Tuning the density of TiPtTe4 (P2/m) through the pressure

In this section I look for the pressure that brings the density of TiPtTe4 (P2/m) to 7.929 g/cm³, within 0.010 g/cm³, with calculations done in VASP at the rev-vdW-DF2 level. Only the settings 0, 0.5, 1 and 1.5 GPa were available for the runs.

Starting at 1.5 GPa, the calculation returns 8.094 g/cm³. Physics gives a clear hint here: pressure raises the density. With the value too high, the next setting to try was 0.5 GPa, and it produced 7.923 g/cm³. Since this result lies within the tolerance, the search was complete after two runs. From interpolation between the runs, the setting that gives exactly 7.929 g/cm³ is about 0.535 GPa.